**Locating the biaxial strain in the (001) plane at which Ti2SnPb3O9 (P4mm) reaches a target volume per atom**

Calculations with PBEsol in VASP determine at which biaxial strain in the (001) plane the volume per atom of Ti2SnPb3O9 (P4mm) comes to 13.34 Å³ within 0.02 Å³. The available settings are limited to -2.4, -1.6, -0.8 and 0 %.

At 0 %, the first calculation yields 12.88 Å³.
Since the first run starts from the edge of the range and gives too low a value, the search can only move one way. The run with −0.8 % follows and gives 12.99 Å³.
Since the previous step falls short, we proceed in the same direction to −1.6 %, which yields 13.17 Å³.
The last two runs define a straight line that meets the target at about −2.36 %. We therefore calculate at −2.4 %, the nearest option, which gives 13.34 Å³.
This satisfies the tolerance, and the search concludes.